Among 9 crystals of space group Fmm2 that contain chlorine, the one sought has a formation energy of -0.203 eV/atom, allowing 0.040 eV/atom. Its formation energy is obtained candidate by candidate with PET-OMat-S in UPET 0.3.1.

Earlier calculations give the mean nearest-neighbour distance of each candidate, as listed below.

```
candidate    mean nearest-neighbour distance (Å)
Cu2GeP2Cl2                                 2.321
Na3VSb2Cl2                                 2.585
Cs2SnI3Cl3                                 2.968
Cu2SiP2Cl2                                 2.153
Rb2SnBr3Cl3                                2.825
Na3VAs2Cl2                                 2.469
Na3VP2Cl2                                  2.439
Cu2SnP2Cl2                                 2.341
Cs2Au2Br5Cl                                2.749
```

For crystals of space group Fmm2 that contain chlorine, earlier results show that the formation energy is mostly lower where the mean nearest-neighbour distance is larger. This rule guides which candidate comes next. The search opens with Cs2Au2Br5Cl, whose formation energy comes out as -1.075 eV/atom. With the result too low, Cu2GeP2Cl2 is chosen for its smaller mean nearest-neighbour distance of 2.321 Å. It returns -0.198 eV/atom. Here the crystal that was looked for is found, and no further candidates are needed.